Which of 13 crystals of space group R3c has a band gap of 2.91 eV (tolerance 0.20 eV)? Candidates are evaluated sequentially with HSE06@PBE in GPAW. All structures had been relaxed with PBEsol prior to these calculations. The candidates and their known mean atomic mass:

| candidate | mean atomic mass (u) |
|---|---|
| Ag3PO3 | 58 |
| LuGaO3 | 59 |
| In3SbS3 | 80 |
| Au3SbS3 | 116 |
| NaNbO3 | 33 |
| GaBiO3 | 65 |
| LuYO3 | 62 |
| SnPbO3 | 75 |
| AlInSe3 | 76 |
| NaTaO3 | 50 |
| Ag3SbS3 | 77 |
| AlGaSe3 | 67 |
| CdSnO3 | 56 |

Among crystals of space group R3c, previous calculations indicate that those with a higher mean atomic mass mostly have a smaller band gap, which is used to select the next candidate.

1. The search starts with AlInSe3: 0.99 eV.
2. The result is too low. Next is a crystal with a lower mean atomic mass: CdSnO3, with 56 u. It gives 2.34 eV.
3. Assuming a straight line through the last two results, the target lies at a mean atomic mass of about 48 u. NaTaO3 (50 u) is closest and yields 4.59 eV.

The search ends without a match. Based on the results so far and the rule guiding the search, the sought crystal should have a mean atomic mass between 50 u and 56 u, but none of the untried candidates falls in this range. The closest result is that of CdSnO3, with 2.34 eV.